### Determination of the pressure at which NiSi2 (fluorite) attains a prescribed lattice parameter a

Runs at different values of the pressure were performed with LDA in VASP in order to bring the lattice parameter a of NiSi2 (fluorite) to 5.341 Å, within 0.004 Å. Only the settings 0, 2, 4, 6 and 8 GPa could be sampled in the runs.

The initial run is performed at 0 GPa and gives 5.362 Å. The last value was found to be too high. This points to the side of 4 GPa, because pressure usually shortens the lattice parameters, and a value of 5.320 Å was obtained with that setting. The straight line through the two latest values crosses the target at roughly 2.0 GPa. Accordingly, 2 GPa is chosen as the nearest available setting, and 5.340 Å is obtained. Since the deviation from 5.341 Å is within the tolerance, this setting was accepted and the search was terminated after three runs.